We search for the biaxial strain in its plane that brings the mean nearest-neighbour distance of TaWS4 (single layer) to 2.4035 Å within 0.0020 Å, using PET-OMAD-S in UPET 0.3.1. The available runs cover -3, -1.5, 0, +1.5 and +3 % and no settings in between.

A first calculation at 0 % returns 2.4196 Å. The current result is too high, and stretching a crystal usually moves its atoms apart. The search therefore tries −1.5 % next and obtains 2.4108 Å.

From the last two runs, a linear estimate gives about −2.7 %. The closest setting is −3 %, and it gives 2.4026 Å. This lies within the tolerance around the target of 2.4035 Å, so the search stops after three runs.

The table below gives the full sequence of runs, in the order in which we made them.

| strain (%) | mean nearest-neighbour distance (Å) |
|---|---|
| 0 | 2.4196 |
| −1.5 | 2.4108 |
| −3 | 2.4026 |